### Tuning the density of ScInCdO4 (R3m) through the pressure

The task is to find the pressure at which ScInCdO4 (R3m) has a density of 6.067 g/cm³, to within 0.020 g/cm³, using calculations with r2SCAN in the unnamed code. You are limited to the settings 0, 2.5, 5, 7.5 and 10 GPa, and no runs can be made at values in between.

We begin with a run at 0 GPa, which gives 5.811 g/cm³.

Our current result is too low, and we know that pressure raises the density. This tells us which side of the range to search, and the next run, with 5 GPa, gives 5.993 g/cm³.

A straight line through the last two runs reaches the target at about 7.0 GPa. The nearest available setting is 7.5 GPa, and it gives 6.078 g/cm³.

Since the value now falls within the tolerance, no further runs are needed, and the search finishes after three runs.